The question was at which biaxial strain in the (100) plane the strain normal to the plane of Si5Ge3C4 (Pm) would be 1.221 %, with a tolerance of 0.200 %. It was answered by runs with PBE in GPAW. Calculations could be carried out only at -2.4, -1.2, +1.2 and +2.4 %.

The run at -2.4 % came first and gave 2.401 %. -1.2 % was tried next and gave 1.183 %. It had been chosen because the value was too high and because a crystal that is stretched in a plane usually gets thinner across it.

This lay within the tolerance, and no further settings were tried. Interpolating between the runs, exactly 1.221 % would have been reached at about -1.24 %.